Selection of films that contain oxygen by electron affinity

Among 8 films that contain oxygen, one is sought whose electron affinity equals 1.177 eV, to within 0.100 eV. Candidates are calculated one after another with PBE, using GPAW. The mean nearest-neighbour distances of the candidates are known from previous calculations and are given below.

| candidate | crystal structure | film | mean nearest-neighbour distance (Å) |
|---|---|---|---|
| SiO2(110) | C222_1 | 8.8 Å | 1.6130 |
| Zn3SO2(100) | Imm2 | 3.5 Å | 1.9538 |
| LuYO3(11-20) | P3m1 | 7.3 Å | 2.1465 |
| HfO2(100) | P4_2/nmc | 5.4 Å | 2.0836 |
| MgZnCdO3(001) | – | 9 Å, Cd at the surface | 2.1260 |
| Sr3Ca2O5(001) | – | 13 Å, Ca at the surface | 2.4353 |
| BaSrO2(110) | P4/mmm | 10.9 Å | 2.5622 |
| HfSnO4(001) | P2/c | 5.3 Å | 2.0603 |

Earlier results for films that contain oxygen show that those with a larger mean nearest-neighbour distance mostly have a smaller electron affinity, and this tendency guides the choice of candidates. For SiO2(110), the first candidate, the electron affinity is found to be 4.529 eV. The value lies above the target. The next candidate is therefore Sr3Ca2O5(001), with a larger mean nearest-neighbour distance of 2.4353 Å, and its calculation yields 1.416 eV. Joining the last two results by a straight line indicates a mean nearest-neighbour distance of roughly 2.4984 Å for the target. The nearest remaining candidate is BaSrO2(110) (2.5622 Å), which gives 1.113 eV. This crystal thus satisfies the condition of the search, which ends here.